A density of 4.27 g/cm³, within 0.06 g/cm³, is sought among 11 crystals that contain indium. Candidates are calculated one after another with GFN1-xTB in tblite. The table lists the candidates with their known mean atomic mass.

| candidate | structure | mean atomic mass (u) |
|---|---|---|
| In4SbAsP2 | Amm2 | 89.74 |
| Ga2InAs3 | I-4m2 | 79.84 |
| Ga2InAs3 | P6_3mc | 79.84 |
| In4SbAsP2 | P-42m | 89.74 |
| Ga2In2AsN3 | Pm | 60.75 |
| In4SbAs2P | I-42m | 95.23 |
| AlGa3In2As3P3 | P1 | 65.29 |
| AlGa3In2P6 | P3m1 | 54.30 |
| GaInP2 | Pmc2_1 | 61.62 |
| AlGa6InP8 | Pm | 50.50 |
| AlGa3In2As3P3 | Cm | 65.29 |

Earlier results for crystals that contain indium suggest a rule. A higher mean atomic mass mostly comes with a higher density. Candidates were chosen with this in mind.

1. First, AlGa6InP8 is tried. It gives a density of 3.70 g/cm³.
2. The value is too low. The search moves to a higher mean atomic mass. GaInP2, with 61.62 u, gives 4.25 g/cm³.

This crystal is the one sought. The search needed two runs in total.